Picking one of the crystals of space group P4mm by its density of states near the Fermi level

The question here is which of 11 crystals of space group P4mm has a density of states near the Fermi level of 0.9 states/eV per atom, within 0.1 states/eV per atom. The density of states near the Fermi level is calculated with SCAN in VASP, one candidate at a time.

We already have the volume per atom of each candidate from earlier calculations. I have listed them here:

| candidate | volume per atom (Å³) |
|---|---|
| BaPd2GeP | 20.271 |
| TiAlCoCu | 12.585 |
| TiAlCoAg | 14.015 |
| TiAlCoNi | 12.227 |
| TaWSi2Ge2 | 14.554 |
| BaPd2AsP | 21.458 |
| InCuSn | 20.620 |
| Hf2CdAg | 19.925 |
| TiAlCoPt | 13.440 |
| NbWSi2Ge2 | 14.698 |
| WMoSi2Ge2 | 14.066 |

For crystals of space group P4mm, earlier results suggest that the volume per atom and the density of states near the Fermi level mostly move in opposite directions: a larger volume per atom tends to mean a lower density of states near the Fermi level. I chose the candidates with this in mind.

I started with BaPd2AsP, which gave 0.3 states/eV per atom. Too low, so the search moved to a smaller volume per atom. The next candidate, TiAlCoPt with 13.440 Å³, gave 0.7 states/eV per atom. That is too low, so the next candidate has a smaller volume per atom: TiAlCoNi, with 12.227 Å³. It gave 0.9 states/eV per atom. With 0.9 states/eV per atom, TiAlCoNi meets the target of 0.9 states/eV per atom. In all, this took three runs.